Our target is a volume per atom of 16.2 Å³ for Si3Ge2PbC2 (P3m1), within 0.1 Å³. We vary the pressure and calculate each setting with rev-vdW-DF2 in VASP. Here the calculation accepts only a few settings, namely 0, 2, 4 and 6 GPa.

The first run, at 0 GPa, gives 16.6 Å³.

The last value is too high, and pressure lowers the volume per atom. So we step to 2 GPa, where the calculation returns 16.2 Å³. We are now within the tolerance, so no further run is needed. The search takes two runs in total.